# Finding the biaxial strain in the (001) plane that gives SrTiO3 (cubic perovskite) a target strain normal to the plane

We want the strain normal to the plane of SrTiO3 (cubic perovskite) to come to -1.000 %, give or take 0.100 %, and we look for the biaxial strain in the (001) plane that does this. Each run is a rigid-ion Morse calculation in LAMMPS. Only -1, -0.5, +0.5 and +1 % can be chosen as settings for a run.

We start at +0.5 % and obtain -0.485 %. The value so far is too high. Since a crystal that is stretched in a plane usually gets thinner across it, the next run uses +1 %, which gives -0.952 %. This matches the target of -1.000 % within the tolerance, so the search stops after two runs.